Our goal is an effective electron mass of 0.312 mₑ, within 0.030 mₑ, among 12 crystals that contain arsenic. We compute the effective electron mass of one candidate after another with mBJ in VASP. The structures come from an earlier relaxation with PBEsol.

We already know the band gap of each candidate from previous calculations. The values are as follows.

| candidate | band gap (eV) |
|---|---|
| Ga3As2P (P3m1) | 1.877 |
| Na3AsSe3 (P2_13) | 2.700 |
| Li2MgPbAsPO8 (P3) | 6.006 |
| AlBAsN (R3m) | 1.145 |
| K4AgAuAs2 (C2/m) | 1.877 |
| Al2BAsP2 (I-4m2) | 1.391 |
| Ga3In3Sb3As2P (Pm) | 0.297 |
| Ge2As2O (Cmc2_1) | 1.037 |
| Al2GaBAs4 (P-42m) | 1.124 |
| Al3SbAsP (P3m1) | 1.131 |
| Ga3AlAs4 (R3m) | 1.675 |
| GaIn2BAs4 (I-4) | 1.251 |

Earlier results for crystals that contain arsenic show that those with a larger band gap mostly have a larger effective electron mass. We use this to guide the choice. We begin the search with Li2MgPbAsPO8 and obtain 0.840 mₑ. The value is too high. Next comes Na3AsSe3, whose band gap of 2.700 eV is smaller, and it gives 2.246 mₑ. Na3AsSe3 goes the wrong way. The rule of thumb fails here, and other factors besides the band gap matter. We need a lower value, so we choose Ga3In3Sb3As2P, with a smaller band gap of 0.297 eV. Its result is 0.060 mₑ. A linear estimate from the last two results points to a band gap of about 0.574 eV. We take Ge2As2O, at 1.037 eV the closest remaining candidate, and obtain 0.329 mₑ. After four runs, Ge2As2O reaches 0.329 mₑ and meets the target.